This search goes through 17 crystals of three elements to find one with a Young's modulus of 58.69 GPa within 8.00 GPa. The calculations use PET-MAD-S 1.6+D3(BJ) in UPET, one crystal at a time. Earlier calculations provide the volume per atom for every candidate, as summarised below.

| candidate | volume per atom (Å³) |
|---|---|
| Hg4Se3S (Cm) | 26.7 |
| Al3Sb2As (Imm2) | 26.8 |
| NaSbF4 (R-3m) | 13.9 |
| MgZnF4 (I4_1md) | 11.1 |
| In5As3P2 (R3m) | 26.9 |
| MgGeO3 (R-3) | 9.6 |
| BaSrBi (Imm2) | 41.0 |
| ZrTiCl8 (P2) | 26.1 |
| In2SeS (P-6m2) | 27.7 |
| SnPI (Cm) | 30.8 |
| ZrHfI8 (P2) | 40.1 |
| Ga3In2N5 (I-4m2) | 12.8 |
| AlCuTe2 (P3m1) | 27.1 |
| Al4GaP5 (Imm2) | 20.2 |
| Zn2PBr (R3m) | 23.0 |
| CuC2N3 (Cmcm) | 13.2 |
| Al2AsP (P-4m2) | 21.4 |

For crystals of three elements, previous results indicate that the Young's modulus is mostly lower where the volume per atom is larger. This trend is used to choose candidates.

The search begins with Ga3In2N5. Its calculated Young's modulus is 213.13 GPa.

This is too high, so a crystal with a larger volume per atom is next: SnPI, whose volume per atom is 30.8 Å³. It gives 32.87 GPa.

From a linear estimate through the last two results, the target lies near a volume per atom of 28.2 Å³. The closest remaining candidate is In2SeS, at 27.7 Å³, which gives 40.95 GPa.

A straight line through the last two results places the target at a volume per atom of about 20.9 Å³. The closest remaining candidate is Al2AsP (21.4 Å³), which gives 109.45 GPa.

Following a straight line through the last two results, the target should lie near a volume per atom of 26.1 Å³. The closest remaining candidate, ZrTiCl8 at 26.1 Å³, gives 19.74 GPa.

A straight line through the last two results places the target at a volume per atom of about 24.1 Å³. The closest remaining candidate is Zn2PBr (23.0 Å³), which gives 53.66 GPa.

This is the crystal that was looked for, so the search ends here.